### Finding the strain along [0001] under uniaxial stress that gives SiPbS3 (R3c) a desired density

At which strain along [0001] under uniaxial stress does the density of SiPbS3 (R3c) come to 4.090 g/cm³, within a tolerance of 0.004 g/cm³? To answer this, a series of PBEsol calculations was run in GPAW. Calculations are available only at -2, -1, 0, +1 and +2 %, so the answer can be given only in terms of these settings.

The first run, at 0 %, gives 4.124 g/cm³.

The present value is too high. Given that stretching a crystal usually lowers its density, the appropriate step is towards +2 %, and the run at that setting returned 4.080 g/cm³.

With the target lying between the values found at 0 % and +2 %, the search continues at +1 %, between these two settings, where the result is 4.102 g/cm³.

At this point the search stops without success. The results for +1 % and +2 % enclose the target of 4.090 g/cm³, yet these neighbouring settings both miss the tolerance. Of the two, +2 % comes closest with 4.080 g/cm³, and a linear estimate between them puts the target at approximately +1.5 %.